At which share of Pt replaced by Ni does the density of Pt (fcc) reach 18.9 g/cm³, within 0.6 g/cm³? We answer this with calculations using MEAM in LAMMPS. Only the settings 0, 25, 50, 75 and 100 % can be used for the runs, so we have to pick from this list.

Our first run is at 100 %. It gives 8.9 g/cm³. Here is what we know so far: the first run used the end of the range, and its value is too low. The remaining settings all lie on one side of it. Trying 75 % next, we get 12.9 g/cm³.

The last step went the right way but not far enough, so we go further, to 50 %. This gives 16.2 g/cm³. Following a straight line through the last two runs, the target should be at about 30 %. So we try 25 %, the nearest available setting, and get 19.0 g/cm³. Good, that lies within the tolerance of the target value. The search ends here.